Selection from crystals of four elements by band gap

Which of 8 crystals of four elements has a band gap of 2.66 eV, within 0.10 eV? The band gap is calculated with SOGGA11-X in VASP, one candidate at a time. Prior to these calculations, the structures were relaxed with PBEsol. Known values of mean atomic mass for all candidates are given below.

```
candidate   structure  mean atomic mass (u)
Pb3TeSeS         P3m1                   143
Ge3TeSeS           Cm                    76
Rb2KTa3O9        P3m1                    60
Zn3PbSe2S2       Cmm2                    78
Zn3CdSe2S2       Cmm2                    66
Zn3SnSe2S2       Cmm2                    67
Rb2KNb3O9        P3m1                    42
MgZn3Se2S2       Cmm2                    55
```

As a guide, earlier data on crystals of four elements show that the band gap is mostly smaller for those whose mean atomic mass is higher.

For Ge3TeSeS, the first candidate, the band gap comes out as 1.88 eV. The result is too low. The next candidate, Zn3CdSe2S2, has a lower mean atomic mass (66 u) and gives 4.26 eV. The value lies above the target, so Zn3SnSe2S2, whose mean atomic mass is higher at 67 u, is calculated next. It gives 2.65 eV. This lies inside the tolerance, which identifies this crystal as the one sought.